### Finding the strain along [0001] under uniaxial stress that gives Al2GaB2N5 (R3m) a chosen band gap

Suppose we need the band gap of Al2GaB2N5 (R3m) to be 3.639 eV, within 0.010 eV. We find the strain along [0001] under uniaxial stress that achieves this by calculating with r2SCAN in VASP 6.6.1 at one setting after another. Keep in mind that a different method, PBE, was used to relax the crystal structures before these calculations were done. The available settings are -3.6, -2.4, -1.2 and 0 %. Any answer therefore has to be one of these values.

A first run at 0 % returns 3.400 eV. With the starting setting at one extreme and its result too low, the remaining options all lay in one direction. Following that direction, -1.2 % was run next and gave 3.493 eV. A linear estimate from the last two runs puts the target at roughly -3.1 %. The nearest setting available is -3.6 %, and the run there yields 3.632 eV. This result meets the target within the tolerance, so we stopped the search at this point.